We want to find, among 8 crystals that contain tellurium, a crystal whose elastic constant C33 is 35.6 GPa, allowing 3.0 GPa. The elastic constant C33 is calculated for one candidate after another with r2SCAN in VASP 6.6.1.

Before choosing, we list the volume per atom of each candidate, which earlier calculations have already provided.

| candidate | structure | volume per atom (Å³) |
|---|---|---|
| AlCuTe2 | I-42d | 27.4 |
| CaTeO4 | I4_1/a | 13.2 |
| Mg4TeS3 | P3m1 | 25.1 |
| Hf2TeN2 | P-3m1 | 16.2 |
| Mg2TeS | I-42d | 27.6 |
| InCdAsTe | R3m | 31.7 |
| HgTe | P3_221 | 32.8 |
| Cd4TeSe2S | P-42m | 29.5 |

Among crystals that contain tellurium, a larger volume per atom has mostly gone with a lower elastic constant C33 in earlier results. We use this to decide which candidate to try.

For Hf2TeN2, the first candidate, the elastic constant C33 is 251.8 GPa. That is too high, so we turn to a crystal with a larger volume per atom: HgTe, whose volume per atom is 32.8 Å³. It gives 36.1 GPa. That matches the target of 35.6 GPa, so this crystal is the one sought.